### Screening crystals of space group P-4m2 for a given minimum direct gap

I looked for a crystal among 12 crystals of space group P-4m2 with a minimum direct gap of 0.7 eV, within 0.1 eV, calculating the minimum direct gap for one candidate at a time with LDA in Elk 10.4.9. The crystal structures had been relaxed with r2SCAN before these calculations. The mean atomic mass of each candidate is already known and is listed in the following table.

| candidate | mean atomic mass (u) |
|---|---|
| LaNbO4 | 49 |
| Cd2TeSe | 108 |
| Al2AsP | 40 |
| NbAlO4 | 31 |
| LuNbO4 | 55 |
| Si3Ge | 39 |
| GaAlP2 | 40 |
| GaBN2 | 27 |
| Al2Ga2As3P | 56 |
| CdPbSe2 | 119 |
| ZnCdSe2 | 84 |
| GaInP2 | 62 |

To choose among the candidates, I relied on earlier results for crystals of space group P-4m2: in these, the minimum direct gap is mostly smaller where the mean atomic mass is higher.

For the first candidate, LaNbO4, the calculation gives 2.0 eV. Since the result exceeds the target, the next candidate has a higher mean atomic mass. I took ZnCdSe2 (84 u) and obtained 0.5 eV. Since the result falls short of the target, the next candidate has a lower mean atomic mass. I took GaInP2 (62 u) and obtained 0.7 eV. The search therefore ends here, with this crystal as the one sought.